My aim was a crystal with a formation energy of -0.41 eV/atom, within 0.10 eV/atom, chosen from 9 crystals of two elements. I calculated each candidate's formation energy in turn with LDA in the unnamed plane-wave code.

The mean atomic mass is already known for all candidates, as listed here:

```
candidate	structure	mean atomic mass (u)
ZrO2	cotunnite	41.07
HfO2	cotunnite	70.16
SrO2	Pnma	39.87
BeCl2	Ibam	26.64
Ta2Si	I4/mcm	129.99
PbTe	zinc blende	167.40
MoPt2	Immm	162.04
BeS	rock salt	20.54
HfSi2	Cmcm	78.22
```

Among crystals of two elements, earlier results suggest that a higher mean atomic mass mostly goes with a higher formation energy. That gave me a way to choose. I began with SrO2 and got -2.20 eV/atom. Since the value is too low, I chose Ta2Si, with a mean atomic mass of 129.99 u, which is higher. The result is -0.59 eV/atom. The value is too low, so the next candidate has a higher mean atomic mass: MoPt2, at 162.04 u, giving -0.41 eV/atom. So this is the crystal the search was meant to find.